Our goal is a crystal with an ionisation energy of 8.324 eV, allowing 0.200 eV either way. There are 15 films with (111) faces to choose from, and each calculation, done with HSE06@PBE in GPAW 26.7.0, covers one of them. Keep in mind that the geometries come from an earlier relaxation with r2SCAN. For each candidate, the band gap is known from earlier calculations and is shown in the table.

| candidate | crystal structure | film | band gap (eV) |
|---|---|---|---|
| Cs2ZrI6(111) | Fm-3m | 6.7 Å | 3.27 |
| CaCl2(111) | fluorite | 11.5 Å | 6.48 |
| K2PtBr6(111) | Fm-3m | 12.2 Å | 2.34 |
| Mg2Ge(111) | antifluorite | 7.3 Å | 1.16 |
| Li2Se(111) | antifluorite | 17.4 Å | 3.99 |
| Rb2SnBr6(111) | Fm-3m | 18.4 Å | 2.47 |
| Si(111) | diamond | 15.7 Å, H-capped | 1.48 |
| K2Te(111) | antifluorite | 9.5 Å | 2.73 |
| Cs2PtI6(111) | Fm-3m | 6.5 Å | 1.81 |
| Mg3P2(111) | Pn-3m | 10.4 Å | 2.06 |
| BaCl2(111) | fluorite | 4.2 Å | 6.35 |
| CdF2(111) | fluorite | 12.5 Å | 5.21 |
| C(111) | diamond | 16.5 Å, H-capped | 3.25 |
| K2S(111) | antifluorite | 8.5 Å | 2.90 |
| Cs2SnBr6(111) | Fm-3m | 12.5 Å | 2.71 |

This trend holds for films with (111) faces in earlier results: a larger band gap mostly comes with a higher ionisation energy. It helps us decide which candidate to try.

Starting with K2Te(111), we get 4.037 eV.

This is too low, so a crystal with a larger band gap is chosen next: CaCl2(111), with a band gap of 6.48 eV. It gives 8.312 eV.

So this crystal is the one we were looking for.